Adjusting biaxial strain in the (001) plane to reach a target mean nearest-neighbour distance in ZrTiSi2 (P2_1/m)

At which biaxial strain in the (001) plane does the mean nearest-neighbour distance of ZrTiSi2 (P2_1/m) come to 2.56 Å, to within 0.01 Å? This question is addressed through MACE-MPA-0 calculations carried out in MACE. The runs are restricted to -0.8, 0, +0.8 and +1.6 %, and no other settings are available.

The initial run was made at +0.8 % and produced 2.54 Å.

It is established that stretching a crystal usually moves its atoms apart. Given that the value so far is too low, the next setting to examine is +1.6 %, and its result is 2.56 Å. This value agrees with the target of 2.56 Å within the tolerance, and the search ends here.